Screening crystals that contain gallium by minimum direct gap

Which of 14 crystals that contain gallium gives a minimum direct gap of 1.83 eV? We accept results within 0.10 eV. Calculations use PBE0@PBE in GPAW, one candidate at a time. The crystal structures were relaxed beforehand with PBE.

The mean atomic mass is already known for every candidate. It is listed below.

| candidate | structure | mean atomic mass (u) |
|---|---|---|
| Al3GaIn2As6 | Cm | 69.2 |
| GaInO3 | R-3 | 46.5 |
| Ga4AsP3 | Amm2 | 55.8 |
| Al3GaIn2P6 | Cm | 47.2 |
| GaN | wurtzite | 41.9 |
| Y2GaN3 | P3m1 | 48.3 |
| K3GaP2 | C2/c | 41.5 |
| GaPO4 | P3_121 | 27.4 |
| AlGaInAs3 | Imm2 | 72.7 |
| LuGaO3 | P6_3/mmc | 58.5 |
| GaInN2 | I-42d | 53.1 |
| GaAlP2 | Cm | 39.7 |
| NaGaO2 | Pna2_1 | 31.2 |
| GaIn2N3 | Cmc2_1 | 56.9 |

For crystals that contain gallium, earlier results link mean atomic mass and minimum direct gap. As the mean atomic mass rises, the minimum direct gap usually falls. The choice follows that link.

The search begins with GaPO4, which gives 7.24 eV.

Since the value is too high, we look for a higher mean atomic mass. Al3GaIn2As6 has 69.2 u. It gives 1.78 eV.

This crystal matches the target within the tolerance. The search is done.